Among 10 films that contain indium, which one has an ionisation energy of 5.20 eV, to within 0.05 eV? Candidates are calculated one after the other with PBE in GPAW. All calculations were performed on structures that had been relaxed beforehand with PBEsol.

Earlier calculations provide the band gap for every candidate, as summarised in the following table.

```
candidate        crystal structure    film  band gap (eV)
GaInSbAs(11-20)                R3m   6.5 Å            0.2
AlGa2In3P6(100)                 C2  18.0 Å            1.3
AlGaIn2P4(010)                  Cm   8.0 Å            1.8
NaInTe2(101)                I4/mcm   5.4 Å            1.2
In4SbAsP2(010)                  Cm   8.6 Å            1.1
Al2InAs3(11-20)               P3m1   8.2 Å            1.1
In2AsP(11-20)                 P3m1   8.4 Å            1.3
AlInAsP(010)                    Pm  14.3 Å            0.9
InBP2(11-20)                   R3m   5.4 Å            0.2
In2CdSe4(101)                I-42m  10.4 Å            1.1
```

The selection of candidates is guided by earlier results for films that contain indium, in which a larger band gap mostly goes with a higher ionisation energy.

The first candidate is InBP2(11-20), whose ionisation energy comes out as 4.14 eV. As the result is too low, a candidate with a larger band gap is taken next. For In2AsP(11-20) (1.3 eV), the calculation gives 5.22 eV. At 5.22 eV, the value for In2AsP(11-20) is sufficiently close to 5.20 eV, completing the search after two runs.